**Biaxial strain in the (100) plane and the mean nearest-neighbour distance of W3Mo2N5 (Amm2)**

This section determines, by PBEsol calculations in Quantum ESPRESSO 7.5, the biaxial strain in the (100) plane for which the mean nearest-neighbour distance of W3Mo2N5 (Amm2) is 2.1736 Å, within 0.0007 Å. Results may be obtained at -0.8, 0, +0.8 and +1.6 %, but not at intermediate or other settings.

Starting at 0 %, the calculation gives 2.1649 Å. At this stage the result was too low. It is known that stretching a crystal usually moves its atoms apart. Accordingly, the search moved to +1.6 %, where the calculated value was 2.1737 Å. This satisfies the tolerance. In total the search comprised two runs. By interpolation between the calculated points, the setting for exactly 2.1736 Å is about +1.582 %.